Calculations with optB88-vdW in SIESTA 5.4.2 are used to find the strain along [110] under uniaxial stress at which ScPb2SbO6 (P4/mmm) attains a minimum direct gap of 2.216 eV, to within 0.008 eV. The geometries used here come from an earlier relaxation with PBEsol. Calculations are available only at the settings -3, -2, -1 and 0 %.

At 0 %, the initial run gives 2.240 eV. The value from the first run, made at the end of the available range, is too high. The search accordingly moves to the settings that remain on one side, beginning with -1 %, which gives 2.199 eV. The search concludes without success. The target of 2.216 eV lies between the values for the adjacent settings -1 % and 0 %, and both miss it by more than the tolerance. The closer value, 2.199 eV, belongs to -1 %. A linear estimate puts the required setting at about -0.6 %.